The goal is a density of 9.504 g/cm³, within 0.020 g/cm³, for CoCu2Ag (P4/mmm). The setting to adjust is the pressure, and each run uses PBE in GPAW. Keep in mind that calculations are possible at 0, 2.5, 5 and 7.5 GPa only.

A first calculation at 0 GPa yields 9.191 g/cm³. So far the result is too low, and it is known that pressure raises the density. The search therefore continues with 2.5 GPa and obtains 9.357 g/cm³. Drawing a straight line through the last two results gives an estimate of about 4.7 GPa. We run at 5 GPa, the nearest available setting, and get 9.512 g/cm³. That is close enough to 9.504 g/cm³ to lie within the tolerance, so the search stops after three runs.